## Finding the biaxial strain in the (0001) plane that gives Hg2SeS (P3m1) its target mean nearest-neighbour distance

This search fixes the biaxial strain in the (0001) plane for which Hg2SeS (P3m1) reaches a mean nearest-neighbour distance of 2.550 Å, give or take 0.001 Å. Calculations: Stillinger-Weber, LAMMPS. We can run the calculations only at -3.6, -2.4, -1.2 and 0 %.

The run at 0 % gives 2.567 Å. The current value is too high. Because stretching a crystal usually moves its atoms apart, the search continues with -1.2 % and gets 2.560 Å. We fit a straight line to the last two runs, which hits the target near -2.9 %. The run at -2.4 %, closest to that, gives 2.550 Å. This is within the tolerance, so the search stops here.